Finding a target Young's modulus among crystals that contain hafnium

Among 12 crystals that contain hafnium, I searched for one with a Young's modulus within 10.0 GPa of 116.1 GPa, calculating the candidates one at a time with LDA in SIESTA.

For each candidate, the mean nearest-neighbour distance is already known from earlier calculations. I collect these values in the following table.

```
candidate,mean nearest-neighbour distance (Å)
HfNbC2 (P4/mmm),2.24
Zr3HfN4 (Pm-3m),2.26
HfMoN2 (P-3m1),2.19
HfTiB2 (P2_1/m),2.11
HfTaSi2 (P4/mmm),2.57
Hf3AlC (Pm-3m),2.37
HfIr2 (cubic Laves),2.72
HfTiC2 (P4/mmm),2.22
HfWN2 (P-6m2),2.18
HfTi3N4 (Pm-3m),2.14
HfS2 (Pa-3),2.52
HfAlCu2 (Heusler),2.63
```

For crystals that contain hafnium, earlier results indicate that a larger mean nearest-neighbour distance mostly goes with a smaller value of Young's modulus, and I chose the candidates with this in mind.

A first run for Hf3AlC gives 217.2 GPa.

That is too high, so I turned next to a crystal with a larger mean nearest-neighbour distance: HfS2, whose mean nearest-neighbour distance is 2.52 Å. It gives 110.8 GPa.

So this is the crystal that the search was meant to find, reached after two runs.